Task: find the pressure at which the mean nearest-neighbour distance of AlN (wurtzite) reaches 1.8400 Å, within 0.0030 Å. Calculations use AM05 in SIESTA. We can run at 0, 5, 10, 15 and 20 GPa and at no other setting.

Run 1 at 10 GPa gives 1.8658 Å. The value so far is too high. Since pressure usually brings the atoms closer together, the next setting is 20 GPa. It gives 1.8414 Å. That meets the target of 1.8400 Å within the tolerance. No further runs are needed.